Screening crystals of space group Pm that contain sulfur for a given minimum direct gap

Using PBE in GPAW 26.7.0, I calculate the minimum direct gap of one candidate at a time, looking among 12 crystals of space group Pm that contain sulfur for a value of 1.4 eV within 0.1 eV. For each candidate, the volume per atom is already known from earlier calculations:

```
candidate    volume per atom (Å³)
GaInTeS                    31.050
Zn3GeTeSe2S                24.359
Hg2Pb2Se3S                 30.116
Cd3HgSe2S2                 27.978
MgZn3Se2S2                 22.568
MgZn3TeSe2S                24.936
ZnCd3Se3S                  27.042
TaSbS5                     36.530
Ga4Te2SeS                  29.436
Mg2Zn2SeS3                 22.467
Zn2Cd2SeS3                 23.772
Cd2Pb2Se3S                 25.865
```

Among crystals of space group Pm that contain sulfur, a larger volume per atom has mostly gone with a smaller minimum direct gap in earlier results. This guides which candidate I try next.

First, GaInTeS: 1.1 eV. Since the value falls short, I move to a smaller volume per atom and choose Cd3HgSe2S2 (27.978 Å³). The result is 0.3 eV. Cd3HgSe2S2 moved the result further from the target, so the volume per atom alone is not a reliable guide. Since the value falls short, I move to a smaller volume per atom and choose Mg2Zn2SeS3 (22.467 Å³). The result is 2.0 eV. Drawing a straight line through the last two points, I expect the target at a volume per atom of roughly 24.412 Å³. I pick Zn3GeTeSe2S (24.359 Å³) and get 1.3 eV. Zn3GeTeSe2S meets the target with 1.3 eV, after four runs.